Target: a volume per atom of 19.91 Å³ ± 0.06 Å³ for AlP (zinc blende). Parameter varied: biaxial strain in the (110) plane. Method: SevenNet-l3i5+D3(BJ), SevenNet 0.13.0. No setting other than -2.4, -1.2, 0, +1.2 and +2.4 % can be used in the runs.

An initial run at 0 % returns 20.20 Å³. At this stage the result is too high, and stretching a crystal usually gives it more volume. Setting −2.4 % is therefore run next. It gives 19.61 Å³. The last two runs, joined by a straight line, place the target at about −1.2 %. At −1.2 %, the nearest setting available, the result is 19.90 Å³. The result agrees with the target of 19.91 Å³ to within the tolerance, so the search is complete after three runs.

Each of the runs described is set out in the table that follows, in the order performed.

```
strain (%)  volume per atom (Å³)
0                          20.20
−2.4                       19.61
−1.2                       19.90
```